The question is which of 14 single layers that contain chlorine has an electron affinity of 3.7 eV, within 0.1 eV. The electron affinity is calculated for one candidate at a time, with r2SCAN in GPAW. Before these calculations, the structures were relaxed with another method. That method was PBEsol.

Earlier calculations give the band gap of each candidate. The table lists them.

```
candidate  band gap (eV)
LuCl3                5.9
ZnSnCl6              3.6
TiCl3                0.3
KBiCl4               3.1
IrRuCl6              0.5
ZnCdCl4              4.9
CaCdCl4              4.9
BiClO                3.2
GaCl3                4.5
ZnSiCl6              4.4
CrBr2Cl              2.3
ZnPbCl6              2.1
ZnGeCl6              3.1
MgCdCl4              5.0
```

Within single layers that contain chlorine, crystals with a larger band gap mostly show a smaller electron affinity. This comes from earlier results. It guides which candidate we try. The first candidate is CrBr2Cl. Its electron affinity comes out at 4.6 eV. Since the result is too high, the next candidate has a larger band gap. It is ZnSnCl6, whose band gap is 3.6 eV. The calculation gives 4.6 eV. The value is too high. We therefore choose a crystal with a larger band gap. That crystal is MgCdCl4, with 5.0 eV. It gives 3.3 eV. A linear estimate suggests a band gap of about 4.6 eV. No remaining candidate is closer to this than GaCl3, at 4.5 eV. The calculation gives 3.8 eV. This value is close enough to 3.7 eV. The search is complete after four runs.